Finding the strain along [11-20] under uniaxial stress that gives C (R-3m) a prescribed maximum zone-centre phonon frequency without LO shift

For C (R-3m), the maximum zone-centre phonon frequency without LO shift depends on the strain along [11-20] under uniaxial stress. The aim is to find the setting that gives 1547.07 cm⁻¹ within a tolerance of 2.00 cm⁻¹, and rVV10 calculations in the unnamed plane-wave code are used for this. It is assumed that runs are possible at -1, -0.5, 0, +0.5 and +1 % and at no other settings.

A first run is made at 0 %, and a value of 1562.81 cm⁻¹ is obtained. A value above the target is obtained, and a second point is needed to see the trend. At -0.5 %, the result is 1579.25 cm⁻¹.

If the last two points are joined by a straight line, the target is met at roughly +0.48 %. At +0.5 %, the nearest setting that can be used, the result is 1554.81 cm⁻¹. Drawing a straight line through the two most recent results places the target at about +0.82 %. The calculation is carried out at +1 %, the setting closest to this, giving 1546.24 cm⁻¹. This value is accepted, as it lies within the tolerance of the target.